This workflow searches 12 sheets that contain iodine for a band gap of 0.6 eV, accepting results within 0.1 eV. Each candidate is calculated in turn with rev-vdW-DF2 in VASP 6.6.1.

The mean nearest-neighbour distance of each candidate is known from earlier calculations and is listed below.

```
candidate                     form  mean nearest-neighbour distance (Å)
BiSbS2I2                  2 layers                                 2.78
MoPI                      3 layers                                 2.56
NiICl                     2 layers                                 2.53
NiPbI4                    2 layers                                 2.86
TiMnI6                single layer                                 2.77
LuTlPI     turned 180°, Tl over Lu                                 2.86
Na2ReI6                   2 layers                                 2.84
PbI2                      3 layers                                 3.25
CrPI           parallel, P over Cr                                 2.50
In2IBr                single layer                                 3.11
MnI2                      2 layers                                 2.89
MnNiI2Cl2             single layer                                 2.56
```

In earlier results for sheets that contain iodine, crystals whose mean nearest-neighbour distance is larger mostly have a band gap that is larger as well. This trend steers the search.

The first candidate is MnNiI2Cl2, with a calculated band gap of 0.0 eV.

The result lies below the target. We therefore move to a larger mean nearest-neighbour distance and try TiMnI6 (2.77 Å), which gives 0.3 eV.

The last two results, joined by a straight line, indicate a mean nearest-neighbour distance of around 2.98 Å. The closest candidate still available is MnI2 (2.89 Å). Its result is 0.9 eV.

A straight line through the last two results puts the target at a mean nearest-neighbour distance of about 2.83 Å. Of the remaining candidates, Na2ReI6 comes closest (2.84 Å), and it gives 0.7 eV.

As this falls within the tolerance, the search ends with this crystal after four runs.